### Pressure as a route to a target lattice parameter c in CaZn2P2 (P-3m1)

At what pressure does the lattice parameter c of CaZn2P2 (P-3m1) reach 6.58 Å within 0.03 Å? Runs with PBEsol in GPAW 26.7.0 settle this. Calculations are available only at 0, 5, 10 and 20 GPa, so the answer must be chosen from these settings.

A first calculation at 20 GPa yields 6.24 Å. Because pressure usually shortens the lattice parameters, a value that is too low calls for a move to 10 GPa. That setting gives 6.44 Å. A straight line through the last two runs reaches the target near 3.0 GPa. The nearest available setting, 5 GPa, gives 6.57 Å. The result is within the tolerance, which ends the search after three runs.